## Target volume per atom of In2Ge2O7 (Fd-3m) and the share of Ge replaced by Si that yields it

Calculations with PBE in the unnamed plane-wave code determine at which share of Ge replaced by Si the volume per atom of In2Ge2O7 (Fd-3m) comes to 10.66 Å³ within 0.05 Å³. The available settings are limited to 0, 25, 50, 75 and 100 %.

The first run, at 100 %, gives 9.86 Å³.

Since the first run starts from the edge of the range and gives too low a value, the search can only move one way. The run with 50 % follows and gives 10.41 Å³.

A straight line through the last two runs reaches the target at about 27 %. The nearest available setting is 25 %, which gives 10.67 Å³.

This value is within the tolerance, which ends the search.

We summarize all of these runs in the table below, listed in the order in which they ran.

```
share replaced (%)  volume per atom (Å³)
100                                 9.86
50                                 10.41
25                                 10.67
```